### TiW (Cmmm) and the strain along [010] under uniaxial stress needed for a target density

To find where the density of TiW (Cmmm) comes to 11.855 g/cm³, within 0.010 g/cm³, we vary the strain along [010] under uniaxial stress and calculate each setting with PBE in GPAW. Each candidate setting must come from this list: -3, -1.5, 0, +1.5 and +3 %.

The first run, at 0 %, gives 11.905 g/cm³. So far the result is too high, and physics points the way: stretching a crystal usually lowers its density. The search therefore tries +3 % and obtains 11.803 g/cm³. A linear estimate places the target around +1.5 %. We take the nearest setting, +1.5 %, and obtain 11.850 g/cm³. That meets the target of 11.855 g/cm³ within the tolerance, so no further runs are needed.